The task is to find, among 13 crystals that contain oxygen, one whose minimum direct gap is 5.11 eV to within 0.20 eV. Each candidate is calculated in turn with evGW0@PBEsol in VASP. A relaxation with HSE06 preceded these calculations and provided the crystal structures.

To guide the search, we use the mean atomic mass of each candidate, which is already available:

| candidate | mean atomic mass (u) |
|---|---|
| Ba2NbGaO6 (P4/mmm) | 53.33 |
| HfGeN2O (Cc) | 59.03 |
| Na2InH4ClO4 (P4/nmm) | 22.02 |
| Y2CdSiO6 (R-3) | 41.43 |
| Ba2ZrTiO6 (P4mm) | 50.97 |
| Sr2HfTiO6 (I4/m) | 49.76 |
| Li8GeSnO8 (Amm2) | 20.83 |
| La2MgSiO6 (R-3) | 42.62 |
| WO3 (P6/mmm) | 57.96 |
| La2MgTiO6 (R-3) | 44.60 |
| LaInAu2O4 (C2/m) | 88.96 |
| Li8SnPbO8 (Amm2) | 28.30 |
| La2MgHfO6 (R-3) | 57.66 |

Among crystals that contain oxygen, a higher mean atomic mass mostly goes with a smaller minimum direct gap, according to earlier results. This helps us choose the next candidate.

The first candidate is La2MgSiO6, and its minimum direct gap comes out as 6.63 eV. The result is above the target. The next candidate should have a higher mean atomic mass, so we take HfGeN2O (59.03 u) and obtain 5.03 eV. The result fits the target of 5.11 eV, so this is the crystal we wanted. In all, the search took two runs.